Setting the biaxial strain in the (10-10) plane for a target volume per atom in BaO (NiAs type)

The task is to find the biaxial strain in the (10-10) plane at which BaO (NiAs type) has a volume per atom of 19.851 Å³, within 0.030 Å³. Calculations with r2SCAN, run in VASP, provide the answer. The available runs cover -3, -2, -1 and 0 % and nothing in between.

The first run, at 0 %, gives 20.521 Å³. So far the result is too high, and stretching a crystal usually gives it more volume. That points the search toward -1 %, where the value becomes 20.295 Å³. The last two results, joined by a straight line, suggest about -3.0 %. At -3 %, the nearest setting on offer, the value is 19.852 Å³. This result falls inside the tolerance, and the search stops here.